# TiNbAl2Ru4 (P4/mmm): adjusting biaxial strain in the (001) plane to obtain a required density

For TiNbAl2Ru4 (P4/mmm), the question is which biaxial strain in the (001) plane yields a density of 8.666 g/cm³, within 0.020 g/cm³. The answer is sought through PBEsol calculations performed with VASP. The admissible settings are limited to -2, -1, 0, +1 and +2 %.

A first calculation is made at 0 %, with the result 8.880 g/cm³. At this stage the result is too high. It is known that stretching a crystal usually lowers its density. The search therefore moves to +1 %, where the value is 8.775 g/cm³. A straight line through the last two runs reaches the target at about +2.0 %. The nearest available setting, +2 %, gives 8.669 g/cm³. The target is thereby reached within the tolerance, which ends the search after a total of three runs.